# Screening crystals of three elements for a prescribed band gap

We search 13 crystals of three elements for a band gap of 2.647 eV within 0.100 eV. The band gap of each candidate is calculated separately with PBE+U+D3(BJ) in the unnamed code. The table below gives the volume per atom of each candidate. All values come from earlier calculations.

```
candidate  structure  volume per atom (Å³)
WMoSe4         P-6m2                19.770
Zr3TiO8         Pmm2                11.000
Na3AgO2         R-3m                19.371
HfTi3O8         Immm                11.089
Zn4Te3S        P-43m                25.966
Cu3AgO2         R-3m                14.192
Mg5ZnSe6      P4/mmm                19.735
Zn4TeS3        P-43m                21.625
AgAu3O2         R-3m                17.721
Hf3TiO8         Immm                12.153
WMoS4          P-6m2                17.361
Mg5ZnO6       P4/mmm                 9.425
Cd2TeSe        P-4m2                31.487
```

Earlier results for crystals of three elements show that those with a larger volume per atom mostly have a smaller band gap. This guides the choice among the candidates.

Starting with Zr3TiO8, the result is 3.100 eV. Since the value is too high, Cu3AgO2 is taken next for its larger volume per atom of 14.192 Å³. The result is 0.238 eV. Drawing a straight line through the last two results gives a volume per atom near 11.505 Å³. HfTi3O8, with a volume per atom of 11.089 Å³, is the nearest candidate left and yields 2.303 eV. By the search rule and the results so far, the wanted crystal should have a volume per atom from 11.000 Å³ to 11.089 Å³. Among the untried candidates, none has a volume per atom in this range. The search therefore ends here. The closest result is 2.303 eV, obtained for HfTi3O8.